Finding the biaxial strain in the (10-10) plane at which ZnAlAsS (R3m) reaches a chosen volume per atom

This part asks at which biaxial strain in the (10-10) plane the volume per atom of ZnAlAsS (R3m) comes to 21.583 Å³, with a tolerance of 0.040 Å³. To answer this, calculations were run with PBEsol in the unnamed plane-wave code. It should be kept in mind that runs are possible only at 0, +1, +2 and +3 %.

Starting at 0 %, the calculated value is 21.055 Å³. The current result is too low. From physics it is known that stretching a crystal usually gives it more volume. Following this, the next run used +2 % and gave 21.593 Å³. This is within the tolerance of the target, so the search ends here. If the runs are interpolated, the setting for exactly 21.583 Å³ comes out as about +1.96 %.